## Strain along [100] under uniaxial stress as a route to a target transverse strain in Si5GeN8 (Pm)

At what strain along [100] under uniaxial stress does the transverse strain of Si5GeN8 (Pm) reach 0.19 % within 0.04 %? Runs with PET-MAD-S 1.6 in UPET settle this. Calculations are available only at -1.5, -0.75, +0.75 and +1.5 %, so the answer must be chosen from these settings.

The search begins at −1.5 % with a value of 0.39 %.

It is known that a crystal that is stretched in one direction usually shrinks across it. The present value is too high, so the search moves to −0.75 % and obtains 0.18 %.

The result is within the tolerance, which ends the search after two runs.

An interpolation between runs gives about −0.786 % as the setting for exactly 0.19 %.